Among 13 crystals that contain oxygen, one with a maximum zone-centre phonon frequency without LO shift of 219.9 cm⁻¹, within 40.0 cm⁻¹, is sought. Calculations use SevenNet-0 in SevenNet, for one candidate at a time. The table below gives the known mean atomic mass of each candidate.

```
candidate    structure  mean atomic mass (u)
LaO          rock salt                 77.45
NbInGe2O6       P4/mmm                 44.90
Na2CuAgO4         Amm2                 35.17
Na2NbSbO6          R-3                 35.66
Hf3NbO8           Cmmm                 63.03
NaSbSeO            R3m                 59.93
Si3SnO8           Fmm2                 27.58
RbZn2BBr2O3        R32                 48.32
Na2LiSbO4        P-6m2                 29.83
HfSi2GeO8          I-4                 36.27
NaSnO3            P4mm                 37.94
K2SiSnCO7       P2_1/m                 29.08
BaHfTi2O6        I-42m                 50.75
```

Earlier results for crystals that contain oxygen show that those with a higher mean atomic mass mostly have a lower maximum zone-centre phonon frequency without LO shift. This guides the choice of candidate. Hf3NbO8 is calculated first. It gives 616.8 cm⁻¹. This lies above the target. We therefore try LaO, whose mean atomic mass is higher, at 77.45 u. Its result is 218.6 cm⁻¹. This crystal meets the target of 219.9 cm⁻¹. No more candidates need testing.